## Finding a crystal with a given band gap among crystals that contain lead

We now ask which of 9 crystals that contain lead has a band gap of 1.865 eV, within 0.090 eV, calculating the band gap for one candidate at a time with LDA in VASP. All crystal structures had first been relaxed with rev-vdW-DF2, and the calculations were then carried out on those structures.

The table below lists the mean atomic mass of every candidate, which is known in advance.

```
candidate,mean atomic mass (u)
TiPbCl6 (R3),58.5
PbBrF (P4/nmm),102.0
GePbS3 (P2_1/c),75.2
BePbF4 (Pnma),48.7
AlPd3Pb2I2 (Imm2),126.8
AlPd3Pb2Cl2 (Imm2),103.9
TiPbTe3 (R3m),127.6
AlPd3Pb2Br2 (Imm2),115.1
PbBr2 (Pnma),122.3
```

Earlier results for crystals that contain lead show that those with a higher mean atomic mass mostly have a smaller band gap, and this guides our choice among the candidates.

1. The first candidate is AlPd3Pb2Cl2, and the calculation gives a band gap of 0.000 eV.
2. Since the value is too low, the search turns to a lower mean atomic mass, choosing GePbS3 (75.2 u). It gives 1.591 eV.
3. To raise the result, a candidate with a lower mean atomic mass is selected: TiPbCl6 (58.5 u), giving 1.922 eV.

Since this is within the tolerance of the target, this crystal is the one we were looking for.